Using VASP with PBEsol, we search for the pressure that brings the elastic constant C11 of NbAs (I4_1md) to 348.0 GPa within 3.0 GPa. Calculations are available only at 0, 2.5, 5 and 10 GPa.

A first calculation at 0 GPa yields 291.4 GPa. An end setting was tried first, and its result fell below the target. Settings on one side are left, so 2.5 GPa is run next, yielding 305.4 GPa. A straight line through the last two runs reaches the target at about 10.1 GPa. The nearest available setting, 10 GPa, gives 346.2 GPa. This is within tolerance, and the search ends.